Question: which of 11 crystals of the Cu3Au type reaches a volume per atom of 10.55 Å³, to within 0.50 Å³? Candidates are run one after another with PBE in VASP 6.6.1. Here is the mean atomic mass of every candidate, known beforehand:

| candidate | mean atomic mass (u) |
|---|---|
| SnO3 | 41.68 |
| VBe3 | 19.49 |
| ZrTa3 | 158.52 |
| B3C | 11.11 |
| ScIn3 | 97.35 |
| BaMn3 | 75.54 |
| TiRh3 | 89.15 |
| Zn3As | 67.77 |
| ScPd3 | 91.05 |
| MgAs3 | 62.27 |
| Be3Ga | 24.19 |

For crystals of the Cu3Au type, earlier results point to a rule: a higher mean atomic mass usually means a larger volume per atom. That guides the choice of candidates.

1. Starting with ZrTa3, we get 19.74 Å³.
2. The result is above the target, so the next candidate should have a lower mean atomic mass. TiRh3, with 89.15 u, comes out at 14.23 Å³.
3. A linear estimate from the last two results points to a mean atomic mass of about 42.82 u. The closest remaining candidate is SnO3, at 41.68 u, and it gives 10.06 Å³.

This crystal is the one we were after, and the search ends.